At which strain along [001] under uniaxial stress does the volume per atom of Zr5TiN6 (C2/m) come to 11.303 Å³, within 0.020 Å³? This is determined from LDA calculations carried out in CP2K. The available runs are restricted to 0, +1.5, +3 and +4.5 %, and no intermediate settings can be computed.

A first calculation at 0 % gives 11.195 Å³. The current value is too low. It is known that stretching a crystal usually gives it more volume. The search therefore moves to +1.5 %, which yields 11.270 Å³.

The value moved towards the target but not far enough. Continuing in the same direction, the run at +3 % gives 11.348 Å³. The search ends without a suitable setting. Although 11.303 Å³ lies between the results for the adjacent settings +1.5 % and +3 %, both fall outside the tolerance. The nearer result is that for +1.5 %, 11.270 Å³, and a straight line between the two reaches the target at about +2.1 %.